## Search over number of layers for a set electron affinity in PtS2 (CdI2 type)

Question: which number of layers brings the electron affinity of PtS2 (CdI2 type) to 5.041 eV, within 0.020 eV? Method: LDA in GPAW 26.7.0. The crystal structures had been relaxed with PBE+D3(BJ) before these calculations. Calculations can be run at 1, 2, 3 and 4 layers and at no other settings.

At 1 layer, the first result is 4.851 eV. The search began at the end of the range. That first value was too low. So the remaining settings all lie on one side. Next comes 2 layers, which gives 5.035 eV. That is within the allowed distance from 5.041 eV. The search is complete.